## Adjusting the thickness of a film with (0001) faces to set the minimum direct gap of SiO2 (P3_221)

The aim here is to find the thickness of a film with (0001) faces at which SiO2 (P3_221) has a minimum direct gap of 3.68 eV, to within 0.01 eV, using PBE in GPAW 26.7.0. The geometries were taken from an earlier relaxation carried out with PBEsol. Runs can be carried out at 5.5, 7.3, 9.1 and 10.9 Å but not in between or beyond these settings.

Our first run is at 7.3 Å and gives 3.72 eV. The value is above the target. One run alone cannot tell us the direction, so we try 5.5 Å next and obtain 3.68 eV. This is close enough to the target of 3.68 eV, within the tolerance, and the search ends after two runs.